This search looks for the strain along a shortest lattice vector under uniaxial stress that brings the minimum direct gap of WMoS4 (single layer) to 2.407 eV, within 0.005 eV, using HSE06@PBE in GPAW. Before these runs, all structures were relaxed using PBEsol. Possible settings: -2, -1, 0, +1 and +2 % only.

Run one is at 0 % and gives 2.394 eV. That is too low, and one run does not show which way to go, so a second run is made at -1 %. It gives 2.417 eV. Neither -1 % nor 0 % is within the tolerance, although 2.407 eV falls between their results and no available setting lies between them. Best: -1 %, 2.417 eV. Interpolating linearly gives about -0.6 %.